This part of the data set asks which of 15 films with (010) faces has an ionisation energy of 5.8 eV, within 0.1 eV. The ionisation energy is calculated for one candidate at a time with LDA in CP2K 2026.2. The calculations use structures that had first been relaxed with PBEsol. The following table collects the band gap of the candidates, as found in earlier calculations.

| candidate | crystal structure | film | band gap (eV) |
|---|---|---|---|
| CsI3(010) | Pnma | 10.2 Å | 1.68 |
| ZnGeN2(010) | P2_1/c | 12.7 Å | 1.62 |
| AlIn2Sb2P(010) | Cm | 6.6 Å | 0.29 |
| Al2Ga3Sb4As(010) | Cm | 8.6 Å | 0.70 |
| Mg4ZnO5(010) | Immm | 4.2 Å | 2.56 |
| Al5InAs3P3(010) | Cm | 12.0 Å | 1.04 |
| K3Na2Cl5(010) | Immm | 12.1 Å | 4.77 |
| Ge5Te2Se2S(010) | Cm | 8.0 Å | 0.71 |
| GaInN2(010) | Cm | 15.1 Å | 0.78 |
| Si2N2O(010) | Cmc2_1 | 11.0 Å | 3.41 |
| Mg2ZnO3(010) | Immm | 6.3 Å | 2.33 |
| Y2Sc2InN5(010) | Immm | 4.7 Å | 0.97 |
| TiO2(010) | Pbca | 13.8 Å | 2.20 |
| Al4Sb3As(010) | Cm | 8.6 Å | 0.79 |
| La2MgTiO6(010) | P2_1/c | 11.1 Å | 2.92 |

Within films with (010) faces, previous results show a link between the two properties: a larger band gap mostly means a higher ionisation energy. The next candidate is chosen with this in mind.

The search starts with Al4Sb3As(010), whose ionisation energy turns out to be 5.1 eV. The last result is too low, so a crystal with a larger band gap is next: CsI3(010), whose band gap is 1.68 eV. It gives 5.8 eV. With 5.8 eV, CsI3(010) reaches the target of 5.8 eV after two runs.